Target: a formation energy of -0.13 eV/atom (within 0.05 eV/atom) for Si3N4 (I-43d). The share of Si replaced by Ge is varied and each setting is calculated with PBEsol in the unnamed plane-wave code. The entries for this crystal cover 0, 16.7, 66.7, 83.3 and 100 % and no other settings.

At 16.7 %, the starting point, the result is -0.96 eV/atom.
This is too low, and one run does not show which way to go, so a second run is made at 83.3 %. It gives -0.28 eV/atom.
By linear estimate from the last two runs, the target lies near 98 %. The run at 100 %, the closest setting available, gives -0.11 eV/atom.
The result lies within the tolerance, and the search stops here.